**Selecting one of the crystals of two elements by its Debye temperature**

The search covers 12 crystals of two elements. The goal is a Debye temperature of 373.3 K, within 10.0 K. Each candidate is calculated in turn with PET-OMAD-S in UPET.

The mean nearest-neighbour distance of each candidate is known from earlier calculations. The table lists it.

| candidate | structure | mean nearest-neighbour distance (Å) |
|---|---|---|
| OsSi | CsCl type | 2.5412 |
| CaSi | Cmcm | 2.7407 |
| MgCu2 | cubic Laves | 2.5927 |
| Pd8Mo | I4/mmm | 2.6799 |
| TaNi3 | I4/mmm | 2.5384 |
| In2Rh | antifluorite | 2.7252 |
| CaPd5 | P6/mmm | 2.7092 |
| AuSb2 | Pa-3 | 2.7662 |
| Cr2B | I4/mcm | 2.1547 |
| CaCd | CsCl type | 3.2621 |
| AlRh | CsCl type | 2.5718 |
| LiAl | Fd-3m | 2.7358 |

For crystals of two elements, earlier results link mean nearest-neighbour distance and Debye temperature. A larger mean nearest-neighbour distance usually comes with a lower Debye temperature. The next candidate is chosen on this basis.

The first calculation, for Pd8Mo, gives 334.7 K. Since this falls short of the target, the search moves to a smaller mean nearest-neighbour distance. MgCu2 has 2.5927 Å and gives 374.4 K. Its value meets the target of 373.3 K. This is the crystal that was looked for.